The search covers 13 crystals that contain lead. Target: an effective hole mass of 0.65 mₑ, within 0.07 mₑ. Each candidate is calculated in turn, with PBE+D3(BJ) in VASP. Each candidate has a band gap from earlier calculations. These are listed below.

| candidate | structure | band gap (eV) |
|---|---|---|
| ZrGePb2O6 | Pmm2 | 2.2 |
| SiGe2Pb3Cl18 | R32 | 2.1 |
| SnPbP2 | P3m1 | 0.5 |
| Cd2PbI6 | R3m | 1.9 |
| ZnPbNCl | P3m1 | 1.4 |
| SiGePb2C4 | P3m1 | 0.3 |
| TiPbI6 | R3 | 0.8 |
| Mg2SnPbO4 | I4mm | 1.4 |
| TiPbBr6 | R3 | 1.4 |
| SiPbCl6 | C2 | 3.4 |
| SrPbAsBr | Pmm2 | 0.3 |
| CdPb3O4 | P4mm | 1.4 |
| HgPbTeSe | P6_3mc | 0.5 |

The choice is guided by earlier results for crystals that contain lead. There, a larger band gap usually means a larger effective hole mass.

The search starts with SnPbP2. The result is 0.40 mₑ. The result falls short of the target. So the search moves to a larger band gap, picking TiPbI6 (0.8 eV). The result is 0.66 mₑ. This crystal fits the requirement. No further candidates are needed.